## A target surface energy among films that contain tungsten

We're looking through 11 films that contain tungsten for a surface energy of 2.89 J/m², with a tolerance of 0.08 J/m². The surface energy of each candidate is calculated with PBEsol in Quantum ESPRESSO as we go. Earlier calculations have the mean nearest-neighbour distance for all the candidates, listed below.

```
candidate     crystal structure    film  mean nearest-neighbour distance (Å)
AlCoCuW(110)               P4mm   7.9 Å                               2.4406
WMoSi4(100)                C2/m  11.7 Å                               2.5485
NiWO4(001)                 P2/c   7.4 Å                               1.8408
AgW3(010)                  Cmmm   4.4 Å                               2.5995
TaWO4(100)                 Cmmm   3.5 Å                               1.9533
W3Mo2(010)                 Fmmm   4.4 Å                               2.5645
WSi2(0001)               P6_222   4.4 Å                               2.5227
Nb2W3(010)                 Fmmm   6.8 Å                               2.7223
CaWO4(101)               I4_1/a   9.5 Å                               1.8817
TiW2(11-20)           CdI2 type  11.1 Å                               2.6485
IrWO4(010)                 Cmmm   6.7 Å                               1.9643
```

Earlier results for films that contain tungsten show that those with a larger mean nearest-neighbour distance mostly have a higher surface energy, so we use that to choose. The search opens with AlCoCuW(110), with a surface energy of 2.42 J/m². This undershoots. The search turns to AgW3(010), whose mean nearest-neighbour distance is larger at 2.5995 Å. The result is 2.51 J/m². Below the target. Next is Nb2W3(010), whose mean nearest-neighbour distance is larger at 2.7223 Å, giving 3.23 J/m². A straight line through the last two results puts the target at a mean nearest-neighbour distance of about 2.6643 Å. Of the candidates left, TiW2(11-20) is nearest, at 2.6485 Å, and gives 2.92 J/m². So the search is over, since this crystal is the one being looked for.